The task is to find the strain along [0001] under uniaxial stress at which ZnSiN2 (R-3m) has a mean nearest-neighbour distance of 1.9854 Å, within 0.0006 Å, using PET-MAD-S 1.6 in UPET. Calculations are available only at the following settings: 0, +0.8, +1.6 and +2.4 %.

At 0 %, the first run yields 1.9835 Å. The value so far is too low. Since stretching a crystal usually moves its atoms apart, the next run uses +1.6 %, which gives 1.9897 Å. A straight line through the two latest runs gives about +0.49 %. Rounded to the nearest setting, +0.8 %, the run yields 1.9865 Å. The target of 1.9854 Å falls between the results for 0 % and +0.8 %, which are neighbours among the available settings. Neither result is within the tolerance, so the search ends without a match. The nearest value, 1.9865 Å, comes from +0.8 %, and linear interpolation places the target at about +0.51 %.